Calculations with rigid-ion Morse in LAMMPS, performed for one candidate at a time, were used to find which of 12 crystals of space group R3 that contain oxygen has a bulk modulus of 152.36 GPa, within 3.00 GPa. Earlier calculations provide the mean nearest-neighbour distance for every candidate, as given below.

| candidate | mean nearest-neighbour distance (Å) |
|---|---|
| Mg2Zn2GeSn3O12 | 1.98 |
| MgTiZnSnO6 | 1.97 |
| Mg4Ti2SiGeO12 | 1.88 |
| MgZnGe2O6 | 1.88 |
| CrFe3O6 | 1.92 |
| ZrTiNi2O6 | 1.98 |
| ZrZn2GeO6 | 1.94 |
| BaFe2SnO6 | 2.04 |
| MgTi2CoO6 | 1.93 |
| BaZrFe2O6 | 2.05 |
| SrTiFe2O6 | 1.97 |
| MgZn3Si2Sn2O12 | 1.89 |

For crystals of space group R3 that contain oxygen, earlier results indicate that the bulk modulus is mostly lower where the mean nearest-neighbour distance is larger. This served as a guide in the search.

The first candidate, MgTi2CoO6, gives a bulk modulus of 160.65 GPa.

With the value above the target, we turned to MgTiZnSnO6, whose mean nearest-neighbour distance is larger at 1.97 Å, giving 153.19 GPa.

The search among crystals stopped here, with the sought crystal identified after two runs.